In this exercise, the biaxial strain in the (001) plane is varied until the mean nearest-neighbour distance of Al2GeSe (I-42d) lies within 0.0010 Å of 2.4662 Å. The mean nearest-neighbour distance is calculated with PBEsol in the unnamed plane-wave code. The settings that can be run are 0, +1, +2 and +3 %, and nothing in between.

The search begins at 0 %, which gives 2.4585 Å.

So far the result is too low, and it is known that stretching a crystal usually moves its atoms apart. The search therefore continues with +1 % and obtains 2.4661 Å. Since this is within the tolerance, no further runs are needed. In total the search took two runs.